## Matching a set effective hole mass among crystals that contain lutetium

The question is which of 11 crystals that contain lutetium reaches an effective hole mass of 0.74 mₑ, within 0.04 mₑ. Candidates are calculated one after another using PBEsol in VASP. The candidates, with band gap as known from earlier calculations:

```
candidate     structure  band gap (eV)
K2LaLuTe4          C2/m           1.29
LuYAl2O6          I-42m           3.75
CsLuScAsC        P4_2mc           0.48
CaLuScTe2Se2       P2/m           0.44
LuH3O3             P6_3           3.78
LuYAl2O6         P4/mmm           2.90
Lu2YScO6             R3           4.07
KLuMgH6            P3m1           1.30
LuYO3            P2_1/m           4.25
Lu2Te3             R-3c           0.83
LuScNb2O8            P2           3.55
```

Guide for the choice: in earlier results for crystals that contain lutetium, band gap and effective hole mass mostly rise together, a larger band gap with a larger effective hole mass.

The search begins with LuYAl2O6 (I-42m), whose effective hole mass is 1.00 mₑ. The value lies above the target. A smaller band gap is called for, and LuYAl2O6 (P4/mmm), at 2.90 eV, gives 0.73 mₑ. The search ends here, with this crystal as the answer.